The share of W replaced by Fe at which W (bcc) has a mean nearest-neighbour distance of 2.7556 Å (tolerance 0.0100 Å) is determined from a series of PBE calculations with GPAW 26.7.0. Calculations are available only at 0, 25, 50, 75 and 100 %.

At 50 %, the calculation yields 2.6118 Å. Too low, and with a single point the direction is undetermined. A second run at 0 % yields 2.7562 Å. This is within the tolerance of the target, and the search ends.